## A search among crystals that contain scandium for a given volume per atom

We look among 9 crystals that contain scandium for one with a volume per atom of 11.653 Å³, within 0.200 Å³. The volume per atom is calculated for one candidate at a time, with SevenNet-l3i5 in SevenNet. The table lists the mean atomic mass of each candidate, which is already known.

| candidate | mean atomic mass (u) |
|---|---|
| LuScBi2O6 (P3m1) | 73.39 |
| ScAl3O6 (R-3) | 22.19 |
| ScAu2 (I4/mmm) | 146.30 |
| SrCaScReO6 (R-3m) | 45.49 |
| ScMnO3 (P6_3/mmc) | 29.58 |
| ScGaN2 (P3m1) | 35.67 |
| YSc2AlN4 (I4/mmm) | 32.73 |
| ScB2 (P6/mmm) | 22.19 |
| Sc3AlGa4O12 (R3) | 31.64 |

Among crystals that contain scandium, those with a higher mean atomic mass mostly have a larger volume per atom, according to earlier results. The search uses this trend.

1. For ScB2, the first candidate, the volume per atom is 10.066 Å³.
2. Below the target, the search moves to a higher mean atomic mass and takes SrCaScReO6 (45.49 u). This gives 13.067 Å³.
3. The last two results suggest, by a linear estimate, a mean atomic mass of about 34.51 u. ScGaN2 is closest among those left, at 35.67 u. It yields 13.212 Å³.
4. ScGaN2 breaks the rule of thumb. Its result lies further from the target. Other factors besides mean atomic mass matter. The search continues. Since the value is too high, we try ScMnO3. Its mean atomic mass of 29.58 u is lower. The result is 11.580 Å³.

It meets the target within the tolerance. The search ends after four runs.